The task was to identify, among 14 crystals that contain niobium, a crystal with a transverse speed of sound of 2.1 km/s ± 0.1 km/s. I calculated candidates one by one using PET-OMAD-S in UPET.

The table below gives the volume per atom of each candidate, taken from earlier calculations.

| candidate | structure | volume per atom (Å³) |
|---|---|---|
| TaNbIr6 | Fm-3m | 14.6 |
| TiNbCN | I-4m2 | 10.3 |
| Ti4NbN5 | R-3m | 9.5 |
| TaNbW2 | F-43m | 16.5 |
| TiTa2NbC4 | I-4m2 | 10.7 |
| Ta3Nb3P4N2 | C2 | 14.0 |
| NbWC | P3m1 | 13.0 |
| Ti2Nb2PdSi3 | Pmmm | 14.8 |
| Ti3Ta2NbC6 | P2/m | 10.4 |
| TiNbAl2W2C2 | P3m1 | 13.4 |
| TaNbP2 | P4/mmm | 15.8 |
| Hf2Nb2CN3 | P4mm | 11.1 |
| NbGaC2 | P3m1 | 13.4 |
| TaNbCS | Imm2 | 13.1 |

Among crystals that contain niobium, earlier results indicate that a larger volume per atom usually comes with a lower transverse speed of sound. This tells me which candidate to try.

I started with Ti4NbN5 and obtained 5.0 km/s.

The result is above the target. Next came TaNbW2, with a larger volume per atom of 16.5 Å³, which gave 2.0 km/s.

For TaNbW2 I obtained 2.0 km/s, which meets the target. In total I needed two runs.